Finding the biaxial strain in the (001) plane at which GaIn3AsP3 (Pmm2) reaches a target mean nearest-neighbour distance

Calculations with PBEsol in VASP 6.6.1 are used to locate the biaxial strain in the (001) plane at which GaIn3AsP3 (Pmm2) has a mean nearest-neighbour distance of 2.4819 Å, within 0.0020 Å. Calculations are available only at -2.4, -1.2, 0, +1.2 and +2.4 %.

A first calculation at 0 % yields 2.4724 Å.

So far the value is too low. It is known that stretching a crystal usually moves its atoms apart. The next run accordingly used +1.2 % and obtained 2.4811 Å.

The value falls within the tolerance, which ends the search after two runs.